The goal here is to find the pressure at which SrSiO3 (cubic perovskite) has a static permittivity of 14.60, within 0.30. We answer this with r2SCAN, using the unnamed code. The runs can only be made at the following settings: 0, 5, 10 and 15 GPa.

The search begins with a run at 0 GPa, which gives 20.53. The first run was made at an extreme setting, and the result was above the target. This leaves settings on one side only. We therefore try 10 GPa next and obtain 15.97.

Following a straight line through the last two points, the target should lie near 13.0 GPa. So the next run is at 15 GPa, the closest setting, and gives 14.68. With this result close enough to 14.60, the search ends after three runs.